We want the mean nearest-neighbour distance of Al7Ni (I4/mmm) to come to 2.737 Å, within 0.001 Å, by changing the biaxial strain in the (001) plane. Calculations with MEAM in LAMMPS show when it does. Only the settings 0, +1.2, +2.4 and +3.6 % are available for runs.

Start with 0 %: the result is 2.718 Å. The current value is too low. Since stretching a crystal usually moves its atoms apart, we choose +2.4 %, and the result is 2.735 Å. That step went the right way but not far enough, so we go on to +3.6 %. It gives 2.737 Å. This is within the tolerance, so the search stops here.

All runs described so far are collected in the following table in the order of calculation.

| strain (%) | mean nearest-neighbour distance (Å) |
|---|---|
| 0 | 2.718 |
| 2.4 | 2.735 |
| 3.6 | 2.737 |